Runs with r2SCAN+D3(BJ) in the unnamed code are used to pin down the pressure at which the lattice parameter a of AlP (wurtzite) equals 3.831 Å, to within 0.001 Å. The set-up allows 0, 0.5, 1 and 1.5 GPa only, so any answer has to come from one of these.

A first calculation at 0 GPa comes out at 3.850 Å.

0.5 GPa was chosen next because pressure usually shortens the lattice parameters and the last value was too high. It comes out at 3.843 Å.

By a linear estimate the target sits at about 1.36 GPa, so the next run is at the nearest available setting, 1.5 GPa. Result: 3.830 Å.

That is within the tolerance of the target, so the search stops here after three runs.

Summary of the runs, in chronological order:

<table>
<tr><th>pressure (GPa)</th><th>a (Å)</th></tr>
<tr><td>0</td><td>3.850</td></tr>
<tr><td>0.5</td><td>3.843</td></tr>
<tr><td>1.5</td><td>3.830</td></tr>
</table>